The question here is which share of S replaced by Te gives SiS2 (Ibam) a band gap of 4.179 eV, to within 0.100 eV. Calculations with B3PW91, run in VASP 6.6.1, are used to answer it. Before these calculations, the crystal structures had been relaxed with r2SCAN+D3(BJ). Calculations are available only at the following settings: 0, 12.5, 50, 75 and 100 %.

A first calculation at 75 % returns 1.939 eV. The result falls short of the target. With only one run the direction is unclear, so 50 % is tried as a second point and gives 2.220 eV. The change was in the right sense but too small. A run further along, at 12.5 %, returns 3.470 eV. Since the last step fell short, the search continues in the same direction to 0 %, which gives 4.247 eV. This value satisfies the tolerance, so the protocol stops at this point. For reference, interpolating between the runs gives about 1.1 % as the setting for exactly 4.179 eV.